**Al6GaN7 (R3m): the biaxial strain in the (0001) plane required for a given in-plane stress**

For Al6GaN7 (R3m), the biaxial strain in the (0001) plane was sought at which the in-plane stress equals -6.91 GPa, within 1.00 GPa. The answer was obtained from PET-OMAD-S+D3(BJ) calculations in UPET. No runs can be made at settings other than -3, -1.5, +1.5 and +3 %.

First, a run at +3 % was made, giving 12.60 GPa. So far the value is too high. The next setting, +1.5 %, was picked on the side indicated by the fact that more stretching needs more tensile stress, and it gave 6.64 GPa. A linear estimate from the last two runs puts the target at about -1.9 %, so the nearest setting available, -1.5 %, was used next. It gave -7.49 GPa. This agrees with the target of -6.91 GPa within the tolerance. In total, three runs were made.